### Number of layers at which SnSe2 (P6_3mc) attains the wanted band gap

Sought is the number of layers at which SnSe2 (P6_3mc) has a band gap of 1.194 eV, within 0.020 eV. Calculations with HSE06@PBE in GPAW 26.7.0 are used. The crystal structures were relaxed with PBE+D3(BJ) before these calculations. Runs are restricted to 1, 2, 3 and 5 layers, and no other settings can be used.

At 3 layers, a value of 1.072 eV is obtained. The value is too low. To find which way to go, a run at 5 layers is made, giving 0.901 eV. The direction was wrong. A run on the other side, at 2 layers, gives 1.193 eV. This result lies within the tolerance of the target value, so no further runs were made.